Adjusting the biaxial strain in the (001) plane to set the density of Sc2FeBiO6 (Cm)

At which biaxial strain in the (001) plane does the density of Sc2FeBiO6 (Cm) reach 4.46 g/cm³, within 0.01 g/cm³? Calculations with PBEsol in VASP answer this. Calculations are available only at the following settings: -2, -1, 0, +1 and +2 %.

A first calculation at −2 % yields 4.52 g/cm³. The value so far is too high. Since stretching a crystal usually lowers its density, the next setting lies on the side that corrects this, and it is 0 %. It gives 4.40 g/cm³. The last two runs, joined by a straight line, point to roughly −1.0 %. At −1 %, the nearest available setting, the result is 4.46 g/cm³. This lies within the tolerance of the target, so the search ends after three runs.